Goal: a volume per atom of 13.249 Å³ (within 0.010 Å³) for Ni3PdSi3Ge (Pm), reached by changing the biaxial strain in the (100) plane. Calculations were done with PBE in CP2K. Calculations could be set up at -2.25, -1.5, -0.75 and 0 % and at no other settings.

A first run was made at -2.25 % and gave 13.103 Å³.

Because stretching a crystal usually gives it more volume and the last result was too low, the next setting followed directly: -1.5 %. Its run gave 13.171 Å³.

From a linear estimate through the last two runs, the target lay at about -0.64 %. We ran the nearest available setting, -0.75 %, and got 13.255 Å³.

This was close enough to 13.249 Å³, which ended the search after three runs.